We look among 13 crystals that contain cadmium for one with a minimum direct gap of 1.63 eV, to within 0.10 eV. Each candidate is calculated separately with HSEsol in the unnamed plane-wave code. Before these calculations, all structures had been relaxed with r2SCAN. Each candidate's mean atomic mass is known beforehand and appears in the table below.

| candidate | mean atomic mass (u) |
|---|---|
| Cd2SeS (I-42d) | 83.96 |
| CdGeAs2 (I-42d) | 83.72 |
| MgCdO2 (P3m1) | 42.18 |
| Cd3SeS2 (P-3m1) | 80.05 |
| CdO (P4_2/mnm) | 64.20 |
| Mg2Zn2CdO5 (Imm2) | 37.18 |
| Cd3TeS2 (P3m1) | 88.16 |
| Mg2Zn2CdTe5 (Imm2) | 92.98 |
| In4CdSb4S (R3m) | 109.08 |
| Mg2Zn2CdSe5 (Imm2) | 68.66 |
| CdSn2O3 (C2/m) | 66.30 |
| Mg2Zn2CdS5 (Imm2) | 45.21 |
| Mg3Zn2CdO6 (P31m) | 34.34 |

Among crystals that contain cadmium, a higher mean atomic mass has mostly gone with a smaller minimum direct gap in earlier results, and this guides which candidate to try next. The calculation for CdSn2O3, our first candidate, returns 2.43 eV. Too high. We move to a crystal with a higher mean atomic mass, namely Cd2SeS (83.96 u), which gives 1.61 eV. That meets the requirement, and this crystal is the one the search was after. The search took two runs.